Screening crystals of space group P-6 by Debye temperature

Which of 11 crystals of space group P-6 has a Debye temperature of 215.3 K, within 7.0 K? I calculate the Debye temperature with SevenNet-0 in SevenNet 0.13.0, one candidate at a time. I list below the volume per atom of each candidate, as known from earlier calculations.

| candidate | volume per atom (Å³) |
|---|---|
| Ti3Co3SiGe2 | 13.553 |
| NaMgPt4 | 16.108 |
| Ba2MgS3 | 38.891 |
| Ca3Ag3AsP2 | 20.741 |
| NaY3TeSeS3 | 39.492 |
| Hf3Co3SiGe2 | 14.995 |
| MgCdPt4 | 16.471 |
| MgAuPt4 | 16.135 |
| Hf3TaW2N6 | 11.682 |
| Zr3Co3SiGe2 | 15.432 |
| Co3W3Si2Ge | 13.075 |

Earlier results for crystals of space group P-6 show that those with a larger volume per atom mostly have a lower Debye temperature. I used this to choose among the candidates.

I start with Co3W3Si2Ge, whose Debye temperature comes out at 311.5 K. Since the value is above the target, I choose Ca3Ag3AsP2, whose volume per atom is larger at 20.741 Å³. Its result is 256.5 K. The result is too high. I move to a larger volume per atom and try Ba2MgS3 (38.891 Å³), which gives 219.4 K. It matches the target of 215.3 K, so the search ends with this crystal.